Which share of Fe replaced by Mn gives Fe5Ni4Pt3 (Pm) a formation energy of −0.1275 eV/atom, within 0.0030 eV/atom? Runs with PBEsol in Quantum ESPRESSO 7.5 settle this. The available settings are 0, 40, 60 and 100 %. Runs cannot be performed anywhere else.

Run 1 at 100 %: −0.0760 eV/atom. The first run, at the outermost setting, gave a value that is too high. With that, the search can only move in one direction. Next comes 40 %, with a result of −0.1127 eV/atom.

Linearly, the target would lie at about 16 %. The closest setting available is 0 %. It gives −0.1282 eV/atom. The result agrees with the target of −0.1275 eV/atom within the tolerance, so no further runs are needed.